Sought: a crystal among 13 crystals that contain lithium with a maximum zone-centre phonon frequency without LO shift of 839 cm⁻¹, to within 20 cm⁻¹. Calculations use PET-OMAD-S in UPET, one candidate after another. The table lists the volume per atom for each candidate, taken from earlier calculations.

```
candidate     structure  volume per atom (Å³)
Li2GaPt           F-43m                13.417
BaLiSb         P6_3/mmc                30.751
NaLiS2         P6_3/mmc                19.024
LiYTe2             R-3m                27.512
KLiZnTe2          I-4m2                27.544
Sr2LiCBr         P4/mmm                23.946
LiTaO3           P6_322                 9.759
Li2TiWO6             R3                 9.947
LiMgN              Pnma                10.381
LiHgN      half-Heusler                13.191
Li2TiMoO6            R3                 9.947
LiZnH2           P4/mmm                 8.960
Li2GaPd           F-43m                13.581
```

Earlier results for crystals that contain lithium show that those with a larger volume per atom mostly have a lower maximum zone-centre phonon frequency without LO shift, and this guides the choice.

First up is Li2GaPt, with a result of 427 cm⁻¹.

The value falls short, so the next candidate has a smaller volume per atom: LiZnH2 (8.960 Å³), giving 1277 cm⁻¹.

A linear estimate puts the target near a volume per atom of 11.257 Å³, so LiMgN, the nearest remaining at 10.381 Å³, comes next. The result is 608 cm⁻¹.

That lies below the target. Choosing a smaller volume per atom leads to LiTaO3, at 9.759 Å³, which gives 847 cm⁻¹.

This crystal is the one that was looked for, so the search ends here.